The question is at which share of Sb replaced by As the Debye temperature of GaSb (zinc blende) reaches 305 K, to within 4 K. We answer it by calculation with LDA in VASP 6.6.1. It is worth stating the constraint explicitly: the only settings available for runs are 0, 25, 50, 75 and 100 %.

The first calculation is done at 25 %. It gives 274 K. That is too low, and from one run we cannot tell which way to go. So we try 50 % as well, which gives 293 K. A linear estimate from the last two runs puts the target at roughly 66 %. The nearest setting is 75 %, which gives 315 K. So the search stops short. The results for 50 % and 75 %, which are adjacent settings, bracket the target of 305 K, but neither is close enough. Of the two, 75 % comes nearer, at 315 K. Drawing a straight line between them, the target would be reached at about 64 %.